The aim is to find the biaxial strain in the (0001) plane at which the minimum optical phonon frequency of Sc2GaN3 (P-3m1) reaches 111.62 cm⁻¹, within 0.40 cm⁻¹. Calculations with PBE in VASP 6.6.1 answer this. Runs could be carried out at -2.25, -1.5, -0.75 and 0 % and at no other setting.

The search begins at 0 %, which gives 108.75 cm⁻¹.

The first run was made at an extreme setting. Its result was too low. This left only the settings on one side as candidates. The next choice was -0.75 %, which gave 111.43 cm⁻¹. The result meets the target of 111.62 cm⁻¹ within the tolerance. No further run is needed, and the search ends after two runs.